# Search among crystals that contain molybdenum for a given density of states near the Fermi level

Target: density of states near the Fermi level of 0.88 states/eV per atom, within 0.02 states/eV per atom, among 11 crystals that contain molybdenum. Method revPBE, program Quantum ESPRESSO, one candidate per run. Relaxation of the structures had been done with PBEsol in advance.

For every candidate the mean atomic mass is known beforehand. It is given below.

| candidate | mean atomic mass (u) |
|---|---|
| VMoO5 (I4mm) | 32.4 |
| MoB2 (R-3m) | 39.2 |
| TiMoN (I4_1md) | 52.6 |
| CsGaMo2O6 (P4/mmm) | 49.1 |
| Ta4MoC5 (R-3m) | 88.0 |
| ReMo2 (Fmmm) | 126.0 |
| MoN (P6_3/mmc) | 55.0 |
| KMoSO (R3m) | 45.8 |
| Cr2Mo5 (Fmmm) | 83.4 |
| VMoS5 (I4mm) | 43.9 |
| WMo (P2_1/m) | 139.9 |

For crystals that contain molybdenum, a higher mean atomic mass has mostly been found together with a higher density of states near the Fermi level in earlier results. The next candidate was selected on this basis.

The first candidate is Cr2Mo5. Its density of states near the Fermi level comes out as 0.73 states/eV per atom.

Since the result is too low, ReMo2 follows, its mean atomic mass being higher at 126.0 u. It gives 0.88 states/eV per atom.

The crystal sought is therefore this one. No further candidates were examined.